Task: among 9 crystals of space group P-6m2 that contain carbon, find one with a shear modulus of 155 GPa, within 5 GPa. I compute one candidate at a time, using SevenNet-l3i5 in SevenNet 0.13.0. Each candidate's volume per atom, taken from earlier calculations, is shown below.

```
candidate  volume per atom (Å³)
MgTiInC                   16.62
Nb2WCN2                   11.14
Hf4AlGeC2                 16.49
MgZrInC                   18.74
MgHfInC                   18.21
Sc4AlGeC2                 17.24
TiNb2CN2                  11.16
Ta2Mo3C5                  10.79
WMo2C3                    10.53
```

Earlier results for crystals of space group P-6m2 that contain carbon show that those with a larger volume per atom mostly have a lower shear modulus. I use this to choose candidates.

The first calculation, for MgHfInC, gives 32 GPa. Below target. The next choice is WMo2C3, with a smaller volume per atom of 10.53 Å³, giving 164 GPa. A linear estimate gives a volume per atom of about 11.05 Å³. Among the remaining candidates, Nb2WCN2 is closest with 11.14 Å³. It gives 72 GPa. A straight line through the last two results puts the target at a volume per atom of about 10.59 Å³. Of those left, Ta2Mo3C5 comes nearest, at 10.79 Å³. It gives 157 GPa. That is the crystal sought. I needed four runs to find it.